**Adjustment of biaxial strain in the (0001) plane to reach a set minimum direct gap for RbKSn2O3 (R-3m)**

The question was at which biaxial strain in the (0001) plane the minimum direct gap of RbKSn2O3 (R-3m) would be 0.90 eV, with a tolerance of 0.01 eV. It was answered by runs with LDA in VASP. At no setting other than -0.8, 0, +0.8 and +1.6 % was a run possible.

Starting at +0.8 %, the calculation returned 0.86 eV.

The result fell short of the target, but one run alone did not indicate the direction. A second run at +1.6 % gave 0.90 eV. With this value inside the tolerance, the search was complete after two runs.